At which biaxial strain in the (0001) plane does the strain normal to the plane of ZrMoSe4 (P-6m2) reach 0.842 %, within 0.100 %? We answer this with rev-vdW-DF2 calculations in VASP. Only the settings -2, -1, +1 and +2 % are available, so the search is limited to these values.

First setting: +2 %. Result: −1.141 %.

The current value is too low. From physics, a crystal that is stretched in a plane usually gets thinner across it. That points us to −1 %, and the run gives 0.452 %.

A straight line through the last two runs reaches the target at about −1.7 %. The nearest available setting is −2 %, which gives 0.859 %.

This meets the target of 0.842 % within the tolerance. The search is complete.